At which strain along [11-20] under uniaxial stress does the density of TaWSe2S2 (P3m1) come to 8.45 g/cm³, within 0.01 g/cm³? We answer this with PBE+D3(BJ) calculations in VASP 6.6.1. The available settings are limited to -1.5, -0.75, 0, +0.75 and +1.5 %.

The first result, at 0 %, is 8.42 g/cm³. So far the result is too low, and stretching a crystal usually lowers its density. The search therefore moves to −1.5 %, giving 8.50 g/cm³. By a straight line through the last two points, the target lies near −0.56 %. At −0.75 %, the closest available, the result is 8.46 g/cm³. This is within tolerance of the target, so the search ends.